Goal: a Debye temperature of 370 K (tolerance 9 K) among 10 crystals that contain fluorine. Method: PBE in Quantum ESPRESSO, one candidate per run.

The candidates and their known mean atomic mass are as follows.

```
candidate          structure  mean atomic mass (u)
CdPb3F8                Pm-3m                    74
LiBF4                  P-43m                    16
BaSr3F8                Pm-3m                    46
CsSrF3      cubic perovskite                    56
K2LiAlF6               Fm-3m                    23
Cs2CdCl2F2            I4/mmm                    70
CuSnPF                P4/mmm                    58
LiF                rock salt                    13
Ag2SiF6                Fm-3m                    40
CuPbPF                P4/mmm                    80
```

For crystals that contain fluorine, earlier results show that a higher mean atomic mass mostly goes with a lower Debye temperature, and I choose the next candidate on that basis. Starting candidate: Cs2CdCl2F2, result 149 K. To bring the value up, I picked Ag2SiF6, with a lower mean atomic mass (40 u), and got 167 K. Since the value falls short of the target, I took LiF, whose mean atomic mass is lower at 13 u. The result was 692 K. A straight line through the last two results puts the target at a mean atomic mass of about 30 u. Of the remaining candidates, K2LiAlF6 comes nearest (23 u), and it gave 391 K. After four runs, I am ending the search without a match. Based on the results so far and the rule guiding the search, the crystal I am looking for should have a mean atomic mass between 23 u and 40 u, but none of the untried candidates falls in that range. The closest result was that of K2LiAlF6, with 391 K.